The question here is the pressure at which the density of In4SeS5 (C2) comes to 5.02 g/cm³, within 0.01 g/cm³. It is answered by calculations with PBE in GPAW. Calculations can be done at 0, 1, 2 and 4 GPa and at no other setting.

At 0 GPa, the first run gives 4.96 g/cm³.

It is known that pressure raises the density. With the current value too low, the search continues at 2 GPa, which yields 5.09 g/cm³.

By a linear estimate from the last two runs, the target lies at about 0.9 GPa. The next run is at 1 GPa, the nearest available setting, and gives 5.03 g/cm³.

This is within the tolerance, and the search ends.